The question here is which of 12 crystals of three elements has an effective electron mass of 0.43 mₑ, within 0.02 mₑ, where the effective electron mass is calculated with r2SCAN+D3(BJ)-ATM in the unnamed plane-wave code one candidate at a time.

For each candidate, the minimum direct gap is known from earlier work, and the table below summarises it.

```
candidate  structure  minimum direct gap (eV)
B6PN5             Cm                      2.4
P4S3O3            C2                      2.6
GaInTe2       P6_3mc                      0.7
ZrSn3S8         R-3m                      1.1
Si2CO6          C222                      6.8
LiAuO         I4/mmm                      2.0
Ge2CO6          C222                      4.3
LiScO2      P6_3/mmc                      4.4
Al2SbAs         P3m1                      1.0
In4AsP3         P3m1                      0.8
AlB3N4          Imm2                      3.4
GaAlSb2         P3m1                      0.6
```

To pick candidates, we rely on what earlier results for crystals of three elements show: those with a larger minimum direct gap mostly also have a larger effective electron mass.

The search begins with Si2CO6, at 0.54 mₑ. The target lies below this value. The next crystal should have a smaller minimum direct gap, and LiScO2, at 4.4 eV, is chosen. Its result is 0.60 mₑ. Contrary to the rule of thumb, LiScO2 takes us further from the target, which shows that the minimum direct gap alone does not decide the outcome. We carry on from here. Because the result is too high, we choose P4S3O3 next, whose minimum direct gap of 2.6 eV is smaller. Its value is 0.67 mₑ. The result for P4S3O3 moved away from the target, against the rule of thumb, so the minimum direct gap is clearly not all that counts. The search continues. Because the result is too high, we choose GaInTe2 next, whose minimum direct gap of 0.7 eV is smaller. Its value is 0.28 mₑ. Fitting a straight line through the two most recent results gives a minimum direct gap of about 1.4 eV, and the nearest remaining candidate, ZrSn3S8 at 1.1 eV, yields 0.44 mₑ. That matches the target of 0.43 mₑ closely enough, and this crystal is the one the search was after.